The question here is at which pressure the lattice parameter a of CaZn2O3 (P3m1) reaches 3.4192 Å, within 0.0060 Å, and we answer it with PET-OMat-S calculations in UPET. Runs are only possible at the following settings: 0, 3, 6 and 12 GPa.

Starting from 3 GPa, the result is 3.3819 Å. Our current value is too low. Physics points the way here: pressure usually shortens the lattice parameters. Following that, we moved to 0 GPa and obtained 3.4161 Å. This lies within the tolerance of the target, so the search ends here, after two runs.